## Matching a target longitudinal speed of sound within crystals of space group I-4 that contain selenium

Goal: among 11 crystals of space group I-4 that contain selenium, find one whose longitudinal speed of sound is 4.155 km/s, allowing 0.040 km/s either way. We run PET-MAD-S 1.6 in UPET for one candidate at a time.

We already have the mean atomic mass for each candidate, so we list it here:

| candidate | mean atomic mass (u) |
|---|---|
| MgZnSnSe4 | 75 |
| CaAlGaSe4 | 65 |
| Hg5Te4Se | 159 |
| CuAgHgSnSe4 | 101 |
| AlGaAg2Se4 | 79 |
| LiAl2AgSe4 | 61 |
| CaMgInAgSe4 | 75 |
| ZnCu2GeSe4 | 73 |
| Cd5Te4Se | 115 |
| Li2CdSiSe4 | 59 |
| AlGaCuSe4 | 68 |

Earlier results for crystals of space group I-4 that contain selenium show that those with a higher mean atomic mass mostly have a lower longitudinal speed of sound. We use that to pick the next candidate.

Our first calculation is for MgZnSnSe4. The result is 3.481 km/s.

To bring the value up, we choose a crystal with a lower mean atomic mass, namely LiAl2AgSe4 (61 u). The result is 4.131 km/s.

The result falls inside the tolerance, so this crystal is the one we were after.